Looking among crystals that contain tin for a given band gap

I go through 15 crystals that contain tin one by one, calculating the band gap with mBJ in VASP 6.6.1, until one is within 0.20 eV of 1.62 eV. The geometries come from an earlier relaxation with r2SCAN. The candidates with their known mean atomic mass:

```
candidate     structure  mean atomic mass (u)
Ba3TiSn2O9       P4/mmm                    56
ZnCdSn2As2P2         P1                    78
Sn8Se5S3           C2/m                    90
CdSnO3              R-3                    56
MgSn2PbTe4         P2/m                   122
BaSn2PbO6          Amm2                    68
CaSnO3              R-3                    41
Si2GeSnO8          Imm2                    31
HfSnTeSe2S           P1                   102
SnO2             P6_222                    50
KLaZrSnO6         P-42c                    48
ZrHf2SnS8         I-42m                    69
ZnGe2SnO7            C2                    40
Si2SnO6            C222                    30
Ba3Ti2SnO9         Cmmm                    51
```

My choice follows earlier results for crystals that contain tin, in which a higher mean atomic mass mostly came with a smaller band gap.

1. First candidate: KLaZrSnO6. Its band gap comes out as 4.01 eV.
2. Too high, so next a crystal with a higher mean atomic mass: ZnCdSn2As2P2, at 78 u. It gives 0.91 eV.
3. A straight line through the last two results puts the target at a mean atomic mass of about 71 u. Of the candidates left, ZrHf2SnS8 is nearest (69 u), and it gives 1.57 eV.

This is the crystal sought. Search finished after three runs.